Calculations with PBE in the unnamed code are used to locate the pressure at which the lattice parameter b of NbAl4Mo (P2) equals 6.83 Å to within 0.01 Å. Runs are available only at 0, 2.5, 5, 7.5 and 10 GPa.

We begin at 0 GPa and obtain 6.92 Å. The result so far is too high. Since pressure usually shortens the lattice parameters, the next run uses 5 GPa, which gives 6.86 Å. The last two results, joined by a straight line, point to about 7.5 GPa. We run the nearest available setting, 7.5 GPa, and obtain 6.83 Å. This is within the tolerance, and the search ends.